Target: a density of 8.408 g/cm³ for W4SeS7 (P3m1), within 0.010 g/cm³, reached by adjusting the pressure. Each run is a GFN1-xTB calculation in tblite 0.8.0. Runs can be performed at the following settings only: 0, 0.5, 1 and 2 GPa.

The search begins at 1 GPa, which gives 8.470 g/cm³.

So far the result is too high. It is known that pressure raises the density. The next setting was therefore 0 GPa, which gave 8.330 g/cm³.

A linear estimate from the last two runs puts the target near 0.56 GPa. The closest setting available is 0.5 GPa, which gives 8.402 g/cm³.

This result lies within the tolerance, so no further runs are needed. Total: three runs.